Picking a crystal by band gap among crystals that contain calcium

I wanted one of 9 crystals that contain calcium with a band gap of 3.5 eV, within 0.1 eV. The candidates were calculated one by one with HSE06+D3(BJ) in VASP. The structures themselves come from an earlier relaxation with PBEsol, not with the method used here.

Known mean atomic mass for all candidates:

\begin{tabular}{lrr}
\hline
candidate & structure & mean atomic mass (u) \\
\hline
Ca3SbN & Pm-3m & 51 \\
Ca6AsPN2 & Pmn2\_1 & 37 \\
Ca8Bi4SO & Cmmm & 86 \\
CaGaGeH & P3m1 & 46 \\
Ca3AsN & Pnma & 42 \\
Ca4SO3 & Pm-3m & 30 \\
CaS & rock salt & 36 \\
Ca2SO & P4/mmm & 32 \\
SrCaO2 & P-6m2 & 40 \\
\hline
\end{tabular}

Earlier results for crystals that contain calcium show that a higher mean atomic mass mostly goes with a smaller band gap, so that's a useful guide for picking the next candidate. I started with CaS, which gives 3.3 eV. That's too low, so next is a crystal with a lower mean atomic mass: Ca2SO, at 32 u. It gives 3.5 eV. This crystal fits 3.5 eV, which means the search is over after two runs.